Calculations with LDA in VASP are used to determine the biaxial strain in the (0001) plane at which Ag (hcp) reaches a volume per atom of 15.91 Å³, allowing a deviation of 0.03 Å³. Calculations are available only at -3, -2, -1 and 0 %, so the answer can be given only in terms of these settings.

At -2 %, the initial run produces 15.74 Å³. The present value is too low. Given that stretching a crystal usually gives it more volume, the appropriate step is towards -1 %, and the run at that setting returned 15.91 Å³. This meets the target: at -1 % the value is 15.91 Å³, reached after two runs in total.